SnS2 (CdI2 type): phonon-limited electron mobility at 300 K across the stress controlled by strain along [1-100] under uniaxial stress

This entry determines the strain along [1-100] under uniaxial stress at which the phonon-limited electron mobility at 300 K across the stress of SnS2 (CdI2 type) reaches 102.40 cm²/(V s), within 2.00 cm²/(V s), using PBE+D3(BJ) calculations in Quantum ESPRESSO 7.5. Mobilities combine HSE06 bands (VASP) with GGA electron–phonon couplings (Quantum ESPRESSO). The data cover the settings -2.25, -1.5, -0.75 and 0 % and no others.

At 0 %, the starting point, the result is 72.01 cm²/(V s).

Too low a value at the very first setting, which lies at one end of the range, leaves settings on one side only. Of these, -1.5 % is tried next and gives 112.34 cm²/(V s).

Between -1.5 % and 0 % the target must be crossed. At -0.75 %, in that interval, the result is 102.80 cm²/(V s).

With that, the result lies within the tolerance, and the search stops after three runs.

By interpolation, the setting for exactly 102.40 cm²/(V s) is about -0.740 %.